Choice of the biaxial strain in the (001) plane for a wanted volume per atom in NiAg2GeO4 (Pmm2)

The volume per atom of NiAg2GeO4 (Pmm2) is to be brought to 11.81 Å³, within 0.01 Å³. The required biaxial strain in the (001) plane is found by runs with PBEsol, done in VASP. Only the settings -2, -1, 0, +1 and +2 % are available for runs.

The starting point is −2 %. There, 11.54 Å³ is found. The present value is too low. The side to search is set by a known relation: stretching a crystal usually gives it more volume. Accordingly −1 % is used. It yields 11.61 Å³. A straight line through the last two runs reaches the target at about +1.9 %. The nearest available setting is +2 %. It gives 11.81 Å³. The tolerance is met, so no further runs are needed.